# A target minimum direct gap among crystals of three elements

The aim is to find, among 10 crystals of three elements, one with a minimum direct gap of 3.120 eV (tolerance 0.100 eV). Each candidate is calculated in turn with PBEsol in GPAW 26.7.0. Structures were relaxed beforehand with PBE.

Candidates and their mean atomic mass, known beforehand:

```
candidate,mean atomic mass (u)
AlIn3O6 (Cm),46.7
AlGaO3 (R3m),28.9
HfMoO5 (Pm),50.6
Si5P6O25 (R-3),20.2
ZrSi3O8 (C2/m),25.3
ScInN2 (C2),46.9
BaTi2O5 (C2/m),39.1
LiInO2 (I4_1/amd),38.4
TiGeO4 (Pmmm),30.7
ZnAl2O4 (spinel),26.2
```

Following earlier results for crystals of three elements, in which a higher mean atomic mass mostly came with a smaller minimum direct gap, the choice is made accordingly.

For TiGeO4, the first candidate, the result is 1.246 eV.

Too low. Next is Si5P6O25, with the lower mean atomic mass of 20.2 u, giving 5.574 eV.

A straight line through the last two results puts the target at a mean atomic mass of about 26.2 u. Closest among those left is ZnAl2O4 (26.2 u), which gives 3.740 eV.

By a straight line through the last two results, the target lies at a mean atomic mass of about 28.2 u. The closest remaining crystal, AlGaO3 (28.9 u), gives 2.696 eV.

The search ends without a match. The results so far and the search rule put the wanted mean atomic mass between 26.2 u and 28.9 u, and no untried candidate falls in that range. The closest result was that of AlGaO3, at 2.696 eV.